Share of In replaced by Al as a control parameter for the band gap of Ga2In3As2P3 (Cm)

Calculations with r2SCAN in the unnamed code are used to locate the share of In replaced by Al at which Ga2In3As2P3 (Cm) has a band gap of 1.16 eV, within 0.06 eV. Structural relaxation preceded these calculations and was performed with PBE. Calculations are available only at 0, 33.3, 66.7 and 100 %.

The first run, at 66.7 %, gives 1.58 eV. The result lies above the target. To find out which way to move, a second run is made at 100 %, giving 1.86 eV. Since the step took the result further from the target, the next run goes the opposite way, to 33.3 %. The result is 1.13 eV. This lies within the tolerance, and the search ends after three runs.

All runs described in this section are collected in the following table, in the order in which they were performed.

<table>
<tr><th>share replaced (%)</th><th>band gap (eV)</th></tr>
<tr><td>66.7</td><td>1.58</td></tr>
<tr><td>100</td><td>1.86</td></tr>
<tr><td>33.3</td><td>1.13</td></tr>
</table>